Identifying a crystal with a target band gap among crystals of space group I4mm

Which of 10 crystals of space group I4mm has a band gap of 2.674 eV, within 0.080 eV? We calculated the band gap with PBEsol+U in SIESTA 5.4.2, one candidate at a time.

The mean nearest-neighbour distance of each candidate, known from earlier calculations, is listed in the following table.

\begin{tabular}{lr}
\hline
candidate & mean nearest-neighbour distance (Å) \\
\hline
CsKMnF4 & 2.3090 \\
KNaMnF4 & 2.1636 \\
TaSbO5 & 1.9009 \\
RbKMnF4 & 2.2664 \\
ZrWO5 & 1.8681 \\
TaNbO5 & 1.9052 \\
TaVO5 & 1.8046 \\
WSnO5 & 1.8594 \\
KMnTlF4 & 2.2505 \\
TiWO5 & 1.8483 \\
\hline
\end{tabular}

Earlier results establish a tendency within crystals of space group I4mm: those with a larger mean nearest-neighbour distance mostly have a larger band gap. The candidates were chosen with this in mind.

We began with CsKMnF4, for which the band gap is 2.992 eV.

Since the result is too high, KMnTlF4, whose mean nearest-neighbour distance is smaller at 2.2505 Å, was calculated next, giving 2.198 eV.

Fitting a straight line to the last two points, the target corresponds to a mean nearest-neighbour distance near 2.2856 Å. RbKMnF4, at 2.2664 Å, is the nearest candidate left and yields 2.724 eV.

This crystal thus satisfies the target of 2.674 eV within the tolerance and is the one sought.